**Finding the biaxial strain in the (10-10) plane that gives Ti2NbVN4 (R3m) the wanted in-plane stress**

The goal is an in-plane stress of 8.20 GPa for Ti2NbVN4 (R3m), within 2.00 GPa. We change the biaxial strain in the (10-10) plane and calculate the in-plane stress with PBEsol, using Quantum ESPRESSO 7.5. Pick the setting from this list: -3, -1.5, +1.5 and +3 %. Other values cannot be run.

We start at −1.5 %. The result is −9.08 GPa.
The value so far is too low. Since more stretching needs more tensile stress, we move to +3 %. It gives 15.78 GPa.
From the last two runs, a straight line points to about +1.6 %. We use +1.5 %, the nearest available setting. The result is 8.37 GPa.
That meets the target of 8.20 GPa. No more runs are needed.

The next table shows every run described above, in order.

```
strain (%),in-plane stress (GPa)
-1.5,-9.08
3,15.78
1.5,8.37
```